The task is to find, among 10 crystals that contain scandium, one with a volume per atom of 25.5 Å³, within 0.5 Å³. Candidates are calculated one by one with rVV10 in the unnamed plane-wave code.

Already known for all candidates is the mean atomic mass, listed here:

| candidate | structure | mean atomic mass (u) |
|---|---|---|
| ScCl3 | R-3 | 38 |
| ScC | rock salt | 28 |
| ScGaBN3 | Amm2 | 28 |
| Sc2Ge2SeS4 | P3m1 | 49 |
| Sc4Te2Se3S | Cm | 70 |
| Sc2Ge2Se5 | P-3m1 | 70 |
| ScSiSe3 | R-3 | 62 |
| ScB3P4 | Amm2 | 25 |
| Sc2GeTe2Se2 | R3m | 82 |
| ScNbSn2F6 | Amm2 | 49 |

Earlier results for crystals that contain scandium show that a higher mean atomic mass mostly goes with a larger volume per atom. This guides the choice among these candidates.

First comes Sc2Ge2SeS4. The calculated volume per atom is 21.9 Å³.

Below target. We move to a higher mean atomic mass and calculate Sc4Te2Se3S, at 70 u. This gives 25.6 Å³.

This crystal is the one we were looking for. The search ends after two runs.